For Ba2ZrSnO6 (Fm-3m), the strain along [111] under uniaxial stress is to be found at which the volume per atom equals 14.404 Å³ to within 0.010 Å³. The question is answered by calculations with PET-OMAD-S, using UPET 0.3.1. No settings other than -1.5, -0.75, 0, +0.75 and +1.5 % were considered in the calculations.

The value obtained in the first run, at 0 %, is 14.307 Å³. The next run used +0.75 %, which gave 14.358 Å³. This setting was chosen on the side indicated by physics, since stretching a crystal usually gives it more volume and the preceding value was too low. A straight line through the last two runs reaches the target at about +1.43 %. The nearest available setting is +1.5 %, which gives 14.408 Å³. This value lies within the tolerance, so the search was concluded after three runs.